**Finding a match for a given elastic constant C44 in crystals with the rutile structure**

There are 10 crystals with the rutile structure. We need one with an elastic constant C44 of 160 GPa within 2 GPa. Each candidate is run separately with r2SCAN in the unnamed plane-wave code.

From earlier calculations, the mean nearest-neighbour distance of every candidate is known. It is listed below.

```
candidate  mean nearest-neighbour distance (Å)
IrO2                                     1.958
NbO2                                     2.007
GeO2                                     1.877
RuO2                                     1.934
SnO2                                     2.059
WO2                                      1.964
SiO2                                     1.760
TiO2                                     1.948
HfO2                                     2.087
VO2                                      1.910
```

Earlier results for crystals with the rutile structure show that a larger mean nearest-neighbour distance mostly goes with a lower elastic constant C44. This guides the choice.

The first run is on VO2. It gives 131 GPa.

The result is below target. We move to a smaller mean nearest-neighbour distance and pick GeO2 (1.877 Å). Result: 158 GPa.

This is the crystal in question, and the search is done.